## Tuning the band gap of Zr2HfO6 (P-3m1) through the pressure

For Zr2HfO6 (P-3m1), the goal is a band gap of 5.407 eV within 0.005 eV, and HSE06@PBE calculations in GPAW are used to find the pressure that achieves it. The calculations start from structures that had already been relaxed with PBE. Only the settings 0, 2, 4 and 8 GPa were available for the calculations, and any answer must be drawn from them.

The first run, at 8 GPa, gives 5.484 eV. With the first run at a limit of the range and its value too high, the search could move in one direction only. It turned next to 2 GPa, and the result was 5.422 eV. A straight line through the last two runs reaches the target at about 0.5 GPa. The nearest available setting is 0 GPa, which gives 5.398 eV. The search ended without a match. The target of 5.407 eV lies between the results for 0 GPa and 2 GPa, which are adjacent among the available settings, yet both miss it by more than the tolerance. The nearest result is 5.398 eV, for 0 GPa, and linear interpolation places the target at about 0.8 GPa.